Calculations in LAMMPS with Stillinger-Weber are used here. They should find the strain along [1-100] under uniaxial stress at which Cd6Te4SeS (P3) reaches a transverse strain of 0.4 %, within 0.1 %. Each run must use one of the listed settings. These are -2.4, -1.2, +1.2 and +2.4 %.

We start at -2.4 %. The result is 0.7 %.

Our value is too high. Because a crystal that is stretched in one direction usually shrinks across it, the search moves toward -1.2 %. That run gives 0.3 %.

This is within the tolerance. The search ends.